Which of 8 crystals that contain aluminium has a transverse speed of sound of 2.587 km/s, within 0.070 km/s? To answer this, SevenNet-0 calculations in SevenNet 0.13.0 were run for one candidate at a time.

For reference, the candidates' volumes per atom from earlier calculations were as follows.

```
candidate           volume per atom (Å³)
YAlInN3 (P3m1)                     12.12
AlGa3InSb5 (Imm2)                  31.37
AlGaInSb3 (P1)                     28.03
Al2BBiO6 (C2)                      12.21
Sr2NbAlO6 (P4/mmm)                 12.49
Al2GeSe (I-42d)                    23.80
Zr6Hf4VAlN12 (C2)                  11.64
TaAl12 (Im-3)                      16.89
```

Earlier results for crystals that contain aluminium showed that those with a larger volume per atom mostly had a lower transverse speed of sound. This trend guided the choice of candidates. First, Zr6Hf4VAlN12 was calculated. Its transverse speed of sound came out as 3.185 km/s. Too high. A larger volume per atom was sought, and TaAl12, at 16.89 Å³, gave 2.540 km/s. This crystal met the target, so the search stopped here.